Calculations with r2SCAN in GPAW 26.7.0 were used to find at which biaxial strain in the (0001) plane the Fermi velocity of ZrTe2 (CdI2 type) came to 5.4 ×10⁵ m/s, within 0.1 ×10⁵ m/s. All crystal structures came from an earlier relaxation with PBE+D3(BJ). Runs were possible only at -0.75, 0, +0.75 and +1.5 %.

The starting point was 0 %, where the value came out as 5.1 ×10⁵ m/s.

Since the result was too low and a single run did not show the direction, −0.75 % was tried next. The value there was 5.4 ×10⁵ m/s.

This met the target within the tolerance. In all, two runs were made.